From a set of 14 crystals of space group Pmmm that contain palladium, a crystal with a net spin moment per atom of 1.52 μB is sought, with a tolerance of 0.06 μB. The net spin moment per atom is computed for one candidate at a time using PBE in the unnamed plane-wave code. Values of the volume per atom from earlier calculations are available for each candidate and are shown in the table below.

| candidate | volume per atom (Å³) |
|---|---|
| Fe2PdPt | 13.95 |
| FePd3 | 14.69 |
| MnCoNiPd | 12.70 |
| Fe3Co4Pd5 | 13.21 |
| CoNiPdPt | 13.39 |
| CoAgPdPt | 15.08 |
| FeCoPd2 | 13.62 |
| CoPdPtRu | 14.11 |
| FeNiPdPt | 13.67 |
| Mn2PdPt | 14.70 |
| Mn2AuPd | 15.25 |
| FeCoNi2Pd2Pt2 | 13.54 |
| Ni2PdPt | 13.34 |
| Co2PdPt | 13.44 |

Previous calculations on crystals of space group Pmmm that contain palladium show a tendency for the net spin moment per atom to be smaller when the volume per atom is larger. This tendency informs the choice of the next candidate.

Ni2PdPt is taken as the first candidate. The calculated net spin moment per atom is 0.55 μB.

Being below the target, this result points to a crystal with a smaller volume per atom. MnCoNiPd, whose volume per atom is 12.70 Å³, gives 1.50 μB.

This crystal is therefore the one sought, and the search ends after two runs.